## Screening crystals that contain germanium for a target minimum direct gap

Among 10 crystals that contain germanium, the aim is to find one whose minimum direct gap is 2.92 eV, within 0.10 eV. Each candidate is calculated in turn with LDA using CP2K 2026.2. Before these calculations, the structures were relaxed with a different method, PBEsol.

The candidates and their known mean atomic mass are as follows:

```
candidate          mean atomic mass (u)
In2Ag2GeS6 (Cc)                    64.6
Ge2SiN4 (P2_1/m)                   32.8
SiGeSnO6 (P1)                      35.0
Si2Ge3Sn (Imm2)                    65.5
NaYGe2O6 (P4/mmm)                  35.3
Si5GeP8 (Cc)                       32.9
SiGeO4 (Cmmm)                      27.5
ZnGeN2 (P2_1/c)                    41.5
Mg3In2GeO8 (Cm)                    35.9
MgCdGeSnO6 (R3)                    42.4
```

Among crystals that contain germanium, a higher mean atomic mass has mostly gone with a smaller minimum direct gap in earlier results, and the search uses this as a guide.

First, MgCdGeSnO6 is calculated. Its minimum direct gap is 1.95 eV. Too low, so SiGeO4 is tried next, with a lower mean atomic mass of 27.5 u. Its result is 2.96 eV. Since the value is within the tolerance, this crystal is the answer, and no further crystals need to be checked.